At which strain along [100] under uniaxial stress does the minimum direct gap of HfSnO4 (Cmmm) reach 2.11 eV, to within 0.01 eV? We answer this with rev-vdW-DF2 calculations in CP2K. Runs are possible only at the following settings: 0, +1, +2 and +3 %.

The first run, at 0 %, gives 2.17 eV. Since the first run already used a setting at the edge of the range and gave too high a value, only one direction is left. The run with +1 % gives 2.11 eV. That is within the tolerance, which ends the search after two runs.